Here we search for the thickness of a film with (10-10) faces that gives MgZnSe2 (R-3m) a surface energy of 0.435 J/m², within 0.005 J/m², using PBEsol in the unnamed code. Keep in mind that runs can be done at 4.4, 5.5, 6.6 and 7.7 Å and nowhere in between.

The first run, at 6.6 Å, gives 0.518 J/m². Too high. To learn which way to move, we run a second time at 7.7 Å and get 0.676 J/m². Wrong direction. Going to the other side, at 4.4 Å, gives 0.438 J/m². That is close enough to the target of 0.435 J/m², and we are done after three runs.